Determination of the strain along [001] under uniaxial stress at which NbO2 (I4_1/a) attains a target volume per atom

It was to be determined at which strain along [001] under uniaxial stress the volume per atom of NbO2 (I4_1/a) comes to 12.176 Å³ within 0.005 Å³. Calculations were performed with UPET 0.3.1 at the PET-OMat-S level. Only the settings -2.4, -1.6, -0.8 and 0 % can be used for the runs.

The first run, at 0 %, gave 12.273 Å³. A value that is too high has been obtained up to this point. Since stretching a crystal usually gives it more volume, the setting -1.6 % is selected next, and the result is 12.205 Å³. A linear estimate from the two most recent runs gives about -2.28 %. Since -2.4 % is the nearest available setting, it was used. The result was 12.176 Å³. This lies within the tolerance, and the search is ended.